The aim is to find the pressure that gives Zr (bcc) a lattice parameter a of 3.5566 Å, within 0.0010 Å. This is worked out with a series of calculations using PBE in ABINIT 10.8.3. Runs are possible at 0, 0.5, 1 and 1.5 GPa, and at no other settings.

A first calculation at 0 GPa yields 3.5762 Å.

With the current value too high, we can use a simple physical fact. Pressure usually shortens the lattice parameters. Following this, the search moves to 0.5 GPa and obtains 3.5694 Å.

The last two runs, joined by a straight line, reach the target at roughly 1.44 GPa. So the next run is at 1.5 GPa, the nearest setting available, giving 3.5563 Å.

That is within the tolerance, so the search ends here after three runs.